Target: an in-plane stress of −2.6 GPa for Ta (bcc), within 0.2 GPa. The setting varied is biaxial strain in the (001) plane, and each run uses PBEsol in the unnamed code. Runs can be performed only at -1, -0.5, +0.5 and +1 %.

A first run at +0.5 % yields 1.2 GPa. The value so far is too high. Since more stretching needs more tensile stress, the next setting is −0.5 %, which gives −1.3 GPa. Drawing a straight line through the last two results gives about −1.02 %, so the next run is at −1 %, the nearest setting. It gives −2.6 GPa. This is within the tolerance, so the search ends.